The objective was a density of 12.286 g/cm³ (tolerance 0.008 g/cm³) for Pt4Si3Ge (Pmc2_1), adjusted through the strain along [010] under uniaxial stress. Runs were done in VASP 6.6.1 with PBE. The calculations could be set up at -2, -1, 0, +1 and +2 % and at no other settings.

The first run, at 0 %, gave 12.343 g/cm³. Because stretching a crystal usually lowers its density, and because the value so far was too high, the search continued with +2 %. This run gave 12.261 g/cm³. A straight line through the last two runs reached the target at about +1.4 %. The nearest available setting was +1 %, which gave 12.303 g/cm³. No setting met the tolerance. The target of 12.286 g/cm³ lay between the results for the neighbouring settings +1 % and +2 %, but neither result was close enough. The closest was +1 %, with 12.303 g/cm³. Linear interpolation between the two put the target at about +1.4 %.